## Adjusting the volume per atom of BaAl4 (I4/mmm) by varying the biaxial strain in the (001) plane

Here the aim is to adjust the biaxial strain in the (001) plane until the volume per atom of BaAl4 (I4/mmm) comes within 0.050 Å³ of 23.177 Å³. Each run is a calculation with SCAN in VASP. It should be kept in mind that runs are possible at -1.5, -0.75, 0, +0.75 and +1.5 % and at no other settings.

At 0 %, the calculated value is 23.414 Å³. Our result is too high, and we use what is known to decide the next step. As stretching a crystal usually gives it more volume, the appropriate setting is -0.75 %. With it we obtain 23.154 Å³. This is within the tolerance of the target, so the search ends here after two runs. Interpolation between the runs places the exact value of 23.177 Å³ at about -0.684 %.